**How I found the thickness of a hydrogen-capped film with (11-20) faces for a chosen ionisation energy in Si3Ge (R3m)**

I wanted to find the thickness of a hydrogen-capped film with (11-20) faces at which Si3Ge (R3m) has an ionisation energy of 4.647 eV, give or take 0.020 eV, and used PBEsol in GPAW to get there. I can only run the calculations at 3.9, 5.8, 7.8 and 9.7 Å, so the answer has to come from one of those settings.

My first run was at 3.9 Å, which gives 5.025 eV.
With the first run placed at one end of the range of settings and its result too high, all remaining candidates lie on a single side. Among them, 5.8 Å comes next, and it gives 4.760 eV.
That moves toward the target but falls short, so I pushed on to 9.7 Å. The result is 4.580 eV.
The results at 5.8 Å and 9.7 Å are on either side of the target, so I picked 7.8 Å in between and got 4.641 eV.
Since this is within the tolerance, I ended the search here.